# Screening films with (001) faces for a chosen value of electron affinity

This entry records a search among 12 films with (001) faces for an electron affinity of 4.70 eV, within 0.10 eV. I run LDA in VASP for one candidate at a time. The crystal structures were relaxed beforehand with PBEsol, not with the method used here.

For reference, here is the band gap of every candidate from earlier calculations.

| candidate | crystal structure | film | band gap (eV) |
|---|---|---|---|
| ThS2(001) | Pnma | 4.3 Å | 3.0 |
| SnF2(001) | P4_12_12 | 10.2 Å | 2.8 |
| Na4SnS4(001) | P-42_1c | 6.9 Å | 2.0 |
| HfO2(001) | rutile | 11.2 Å | 3.4 |
| Hf2SeO3(001) | – | 10 Å, Se at the surface | 2.1 |
| Ir2SbAsS2(001) | P2_1 | 5.9 Å | 0.4 |
| Si(001) | diamond | 5.4 Å, H-capped | 1.9 |
| PbI2(001) | rutile | 9.5 Å | 2.1 |
| Si3GeO8(001) | Immm | 9.1 Å | 2.1 |
| PbF2(001) | – | 8 Å, Pb at the surface | 4.3 |
| TaAlTeO3(001) | – | 10 Å, Te at the surface | 0.2 |
| Ca3Mo3S4O8(001) | – | 8 Å, S at the surface | 1.6 |

The choice is guided by earlier results for films with (001) faces, where a larger band gap has mostly come with a smaller electron affinity.

My first calculation is for ThS2(001). The result is 4.03 eV. The value falls short, so the next candidate is Hf2SeO3(001), with the smaller band gap of 2.1 eV. I get 4.64 eV. I stopped here, since this crystal fits the target of 4.70 eV.